This search looks for a crystal with a formation energy of -0.7430 eV/atom, within 0.1000 eV/atom, among 11 crystals that contain vanadium. Each candidate in turn gets a PW91 calculation in VASP 6.6.1. For all candidates, the mean atomic mass is available beforehand, as listed below.

| candidate | mean atomic mass (u) |
|---|---|
| ScVSbP (P6_3mc) | 62.2 |
| VSi2 (P6_222) | 35.7 |
| V6PN2 (P312) | 40.5 |
| VMnCr4O8 (F-43m) | 31.6 |
| V3Si (Pm-3n) | 45.2 |
| VN (rock salt) | 32.5 |
| V3Co (Pm-3n) | 52.9 |
| Nb2VSi5Ge (I4mm) | 50.0 |
| TaV (CsCl type) | 115.9 |
| LaVO4 (I4_1/amd) | 42.3 |
| YVO4 (I4_1/amd) | 34.0 |

For crystals that contain vanadium, earlier results indicate that the mean atomic mass and the formation energy mostly rise together. The search therefore picks candidates by their mean atomic mass. For the first candidate, VMnCr4O8, the calculation yields a formation energy of -1.8580 eV/atom. Too low, so we turn to Nb2VSi5Ge, whose mean atomic mass of 50.0 u is higher. It gives -0.3395 eV/atom. The last two results suggest, by a linear estimate, a mean atomic mass of about 45.1 u, so the next candidate is V3Si (45.2 u). Its result is -0.4473 eV/atom. The result lies above the target. We move to a lower mean atomic mass and take V6PN2 (40.5 u), which yields -0.6914 eV/atom. This meets the target of -0.7430 eV/atom, and the search stops after four runs.